To find the pressure giving Al2Ga2B3As7 (I-4m2) a lattice parameter c of 37.75 Å (tolerance 0.05 Å), a series of PET-OMat-S calculations was run in UPET. Permitted settings for the runs: 0, 2.5, 5 and 10 GPa.

At 0 GPa, the calculated value is 38.33 Å.

Given that the present value is too high and that pressure usually shortens the lattice parameters, the appropriate next setting is 2.5 GPa. It gives 38.03 Å.

The linear estimate is 4.8 GPa. The next run is therefore at 5 GPa, and it gives 37.77 Å.

This is within the tolerance, and the search ends.